This memo describes a search among 9 crystals of space group P-6m2 that contain phosphorus for one with a density of 3.88 g/cm³, within 0.20 g/cm³. Candidates are calculated one by one with PBEsol in VASP. The mean atomic masses of the candidates are known beforehand and are tabulated below.

| candidate | mean atomic mass (u) |
|---|---|
| Co2BiP | 89.45 |
| Co2SbP | 67.65 |
| La2CuP2Se | 80.38 |
| Sc2GaP3 | 42.09 |
| AlGaIn2Sn8P4 | 87.50 |
| Co2AsP | 55.94 |
| ScTaSbP | 94.66 |
| HfNbP2 | 83.34 |
| Y2GaP3 | 56.74 |

The selection relies on a trend seen in earlier results for crystals of space group P-6m2 that contain phosphorus: those with a higher mean atomic mass mostly have a higher density.

1. For Co2BiP, the first candidate, the calculated density is 9.97 g/cm³.
2. To lower the result, the next crystal has a lower mean atomic mass: Sc2GaP3, at 42.09 u. Its calculation gives 3.89 g/cm³.

The crystal sought has thus been found after two runs.